## Matching a required formation energy within a set of crystals that contain strontium

The objective was a formation energy of -3.071 eV/atom, within 0.100 eV/atom, from one of 15 crystals that contain strontium. Candidates were calculated one after another in SevenNet with SevenNet-l3i5.

The table below records the volume per atom of each candidate, as obtained in earlier calculations.

| candidate | volume per atom (Å³) |
|---|---|
| SrCa3O4 (R-3m) | 15.0 |
| Sr2TaAlO6 (R-3) | 12.2 |
| Sr2TiSnO6 (Fm-3m) | 13.1 |
| SrCu2Ge2 (I4/mmm) | 18.9 |
| BaSrSnPbO6 (I-4) | 15.1 |
| SrCaTi4Pb2O12 (I4/mmm) | 12.3 |
| SrLi4CS (P-6m2) | 17.9 |
| SrSnO3 (I4/mcm) | 13.8 |
| SrSc2HfGe2 (I4mm) | 23.6 |
| Sr2NbBiO6 (I4/m) | 15.3 |
| Sr2HfNbO6 (I4/m) | 13.7 |
| SrSnO3 (Imma) | 13.8 |
| SrCaSn2O6 (Imm2) | 13.4 |
| BaSrZrHfO6 (P2/m) | 14.7 |
| SrZrTiSnO6 (F-43m) | 13.5 |

The candidates were ordered using a trend found in earlier results for crystals that contain strontium: those with a larger volume per atom mostly had a higher formation energy.

A first calculation for Sr2NbBiO6 returned -2.405 eV/atom.

The value was above the target. SrZrTiSnO6 followed, with a smaller volume per atom of 13.5 Å³, and yielded -2.697 eV/atom.

To bring the value down, a smaller volume per atom was needed. SrCaTi4Pb2O12, at 12.3 Å³, was calculated and returned -2.701 eV/atom.

Too high. The next candidate, Sr2TaAlO6, had a smaller volume per atom (12.2 Å³) and gave -3.075 eV/atom.

The result met the target of -3.071 eV/atom within the tolerance, so this was the crystal being sought.